Biaxial strain in the (0001) plane and the band gap of Al2O3 (R-3c)

In this example, runs with DD-r2SCANH in VASP are made at different settings of biaxial strain in the (0001) plane until the band gap of Al2O3 (R-3c) lies within 0.030 eV of 10.252 eV. All calculations used structures previously relaxed with HSE06. The admissible settings are -2.25, -1.5, -0.75 and 0 %, and no values between them are computed.

The first run, at -2.25 %, gives 10.572 eV. An extreme setting was used first, and the value it produced is above the target. Because no setting lies further out, the search proceeds inward to -0.75 %, which gives 10.250 eV. The target is reached within the tolerance after two runs, and the search ends here. Interpolation between the calculated points puts exactly 10.252 eV near -0.759 %.